For NiSi (Pnma), we look for the pressure that gives a mean nearest-neighbour distance of 2.2376 Å (within 0.0020 Å). Calculations with r2SCAN in GPAW will tell us. Runs are possible at 0, 3, 6 and 12 GPa, and at no other setting.

Run one, at 0 GPa, gives 2.2673 Å. So far the value is too high. Since pressure usually brings the atoms closer together, the search moves to 3 GPa. That run gives 2.2586 Å.

From a straight line through the last two results, we expect the target near 10.2 GPa. The nearest setting on offer is 12 GPa. There we get 2.2370 Å. This is close enough to the target of 2.2376 Å. We stop here.